Which biaxial strain in the (001) plane brings the mean nearest-neighbour distance of Nb3AsP2 (Cm) to 2.537 Å within 0.001 Å? Runs with PET-OMAD-S in UPET answer this. The available settings are 0, +0.75, +1.5 and +2.25 %. No other settings can be run.

Starting at 0 % yields 2.528 Å. So far the result is too low. We know that stretching a crystal usually moves its atoms apart. This points to +0.75 %, which gives 2.533 Å. A linear estimate from the last two runs points to about +1.35 %. We run the nearest setting, +1.5 %, and get 2.537 Å. The value is close enough. The search ends after three runs.